We sought, among 13 films with (10-10) faces, one with an ionisation energy of 5.82 eV, within 0.08 eV. The ionisation energy was calculated for one candidate at a time, using PBE in CP2K.

For each candidate, the table below lists the band gap from earlier calculations.

<table>
<tr><th>candidate</th><th>crystal structure</th><th>film</th><th>band gap (eV)</th></tr>
<tr><td>Al3GaIn2N6(10-10)</td><td>P31m</td><td>9.9 Å</td><td>1.3</td></tr>
<tr><td>MgS(10-10)</td><td>P6_3mc</td><td>3.5 Å</td><td>1.1</td></tr>
<tr><td>K2PtF6(10-10)</td><td>P-3m1</td><td>20.4 Å</td><td>2.4</td></tr>
<tr><td>Sc2InN3(10-10)</td><td>–</td><td>11 Å, N at the surface</td><td>0.3</td></tr>
<tr><td>Mg2Zn3SnSe3S3(10-10)</td><td>P31m</td><td>12.1 Å</td><td>1.5</td></tr>
<tr><td>Li3YBi2(10-10)</td><td>P-3m1</td><td>8.1 Å</td><td>0.3</td></tr>
<tr><td>GaIn5P6(10-10)</td><td>P31m</td><td>18.7 Å</td><td>1.0</td></tr>
<tr><td>Zn2SeS(10-10)</td><td>P6_3mc</td><td>3.4 Å</td><td>2.3</td></tr>
<tr><td>SiGe3(10-10)</td><td>P6_3mc</td><td>10.4 Å, H-capped</td><td>0.8</td></tr>
<tr><td>Cs2BrCl(10-10)</td><td>R-3m</td><td>5.9 Å</td><td>3.9</td></tr>
<tr><td>GeSn(10-10)</td><td>P-3m1</td><td>3.8 Å, H-capped</td><td>0.4</td></tr>
<tr><td>SiO2(10-10)</td><td>P3_121</td><td>11.6 Å</td><td>2.3</td></tr>
<tr><td>InP(10-10)</td><td>wurtzite</td><td>7.2 Å</td><td>1.2</td></tr>
</table>

For films with (10-10) faces, earlier results indicate that the ionisation energy is mostly higher where the band gap is larger. This served as a guide in the search.

Starting with Sc2InN3(10-10), we obtain an ionisation energy of 3.74 eV. The result falls short of the target. Moving to a larger band gap, we calculated K2PtF6(10-10) (2.4 eV) and obtained 5.79 eV. With this result within the tolerance, the crystal meets the target of 5.82 eV, and no further candidates were examined.